The aim is to find the strain along a shortest lattice vector under uniaxial stress at which ScTeCl (single layer) has a minimum direct gap of 2.36 eV, to within 0.01 eV. Calculations were performed with r2SCAN+rVV10 using VASP 6.6.1. All calculations start from structures previously relaxed with r2SCAN. Calculations are available only at the following settings: -2, -1, 0, +1 and +2 %.

The search begins at +1 %, where the result is 2.38 eV. The result lies above the target. To establish the direction, a second calculation is performed at -1 %, which yields 2.43 eV. A linear estimate from the last two results places the target near +1.8 %. The closest setting, +2 %, gives 2.36 eV. This value lies within the tolerance of the target, and the search stops after three runs.

The table below summarises the runs described above, listed in the sequence in which they were made.

| strain (%) | minimum direct gap (eV) |
|---|---|
| 1 | 2.38 |
| -1 | 2.43 |
| 2 | 2.36 |